# Candidates for a given Debye temperature from crystals that contain yttrium

Among 11 crystals that contain yttrium, which one has a Debye temperature of 866.45 K? The tolerance is 20.00 K. Candidates are calculated one after another with PET-OMAD-S in UPET.

The volume per atom of each candidate is known from earlier calculations. The values are listed below.

```
candidate   structure  volume per atom (Å³)
Y4SbP3          Pm-3m                 23.79
Y2GaSn2As        Amm2                 22.98
YScIn2N4         C2/m                 12.62
Y2Sc3N5        I4/mmm                 12.50
Y3AgIr2         P-3m1                 20.30
Y3TlC           Pm-3m                 22.96
YAl2In3N6          Cm                 13.97
YScSb2         P4/mmm                 26.66
YSc3Al3N7         R3m                 10.35
Y3ScPt4Sb4      P-43m                 22.66
YScB4            Pmmm                 10.87
```

Within crystals that contain yttrium, the volumes per atom and Debye temperatures from earlier results mostly move in opposite directions. A larger volume per atom thus points to a lower Debye temperature. This guides which candidate is tried next. First, Y3AgIr2 is calculated. The result is 239.24 K. The result falls short of the target. So we choose YSc3Al3N7, whose volume per atom is smaller at 10.35 Å³. Its result is 853.72 K. This matches the target of 866.45 K within the tolerance. It is the crystal that was sought.